Adjusting the lattice parameter a of Mg6SnAs (Amm2) by share of Mg replaced by Ag

The share of Mg replaced by Ag is varied until the lattice parameter a of Mg6SnAs (Amm2) equals 5.0161 Å to within 0.0050 Å. Each run is a calculation with PBEsol in VASP. Calculations are available only at the following settings: 0, 4.17, 8.33 and 16.67 %.

Starting at 0 %, the value obtained is 5.0950 Å.

With the first run placed at the limit of the range and its value above the target, the choice of direction is fixed. The workflow proceeds to 8.33 %, for which the result is 5.0145 Å.

As this lies within the tolerance, the search terminates here.

From the runs on either side, the setting that gives exactly 5.0161 Å is estimated by interpolation to be about 8.16 %.